## Target Fermi velocity among crystals of space group P3m1 that contain nitrogen

Goal: a Fermi velocity of 3.63 ×10⁵ m/s, within 0.20 ×10⁵ m/s, among 14 crystals of space group P3m1 that contain nitrogen. One candidate per run, calculated with PBEsol in VASP.

The mean atomic mass is available for all candidates beforehand:

```
candidate  mean atomic mass (u)
TaCrN2                    65.24
NiSiN2                    28.70
ZrWN                      96.36
TaVN                      81.97
Cu2NCl                    44.14
Ni2BrN                    52.82
ZnCdNF                    52.70
HfMoN                     96.15
EuGeN2                    63.15
ZrTaCN                    74.55
Co2NCl                    41.83
VWN2                      65.70
MnSnBiN                   99.16
TaCrCN                    64.74
```

The choice is guided by earlier results for crystals of space group P3m1 that contain nitrogen: a higher mean atomic mass there mostly comes with a higher Fermi velocity.

First, EuGeN2 is calculated. Its Fermi velocity is 0.95 ×10⁵ m/s. This is too low, so the next candidate has a higher mean atomic mass: MnSnBiN, with 99.16 u. It gives 3.64 ×10⁵ m/s. This crystal is the match, found after two runs.